Selecting a crystal by band gap from crystals that contain nitrogen

Among 15 crystals that contain nitrogen, one with a band gap of 4.148 eV, within 0.100 eV, was sought by calculating candidates in sequence with SIESTA and WC. I took the structures from an earlier relaxation with PBEsol.

The following table gives the known mean atomic mass for every candidate.

| candidate | structure | mean atomic mass (u) |
|---|---|---|
| Si2CN4 | Aea2 | 17.7 |
| YInB2N4 | R3m | 35.2 |
| TiTaCrN3 | P-3m1 | 53.8 |
| SiGe5N8 | R-3m | 35.9 |
| Sc3Al2N5 | Immm | 25.9 |
| YSc3InN5 | R3m | 40.9 |
| Ti2CN | R-3m | 30.4 |
| ScB4N5 | R3m | 15.8 |
| Sc3Ga2N5 | C2/m | 34.4 |
| ZrHfTiN3 | P3m1 | 59.9 |
| Ga3AlN4 | P3m1 | 36.5 |
| GaInN2 | R-3m | 53.1 |
| FeWN2 | P6_3/mmc | 66.9 |
| Sc2GaN3 | P3m1 | 33.6 |
| Sc4AlGaN6 | Cmmm | 30.0 |

In earlier results for crystals that contain nitrogen, those with a higher mean atomic mass mostly had a smaller band gap. I relied on this when choosing the next candidate. A first calculation for FeWN2 gave 0.000 eV. To bring the value up, I chose Si2CN4, whose mean atomic mass is lower at 17.7 u. Its result was 4.202 eV. Its value matches the target of 4.148 eV within the tolerance, so this is the crystal I was looking for.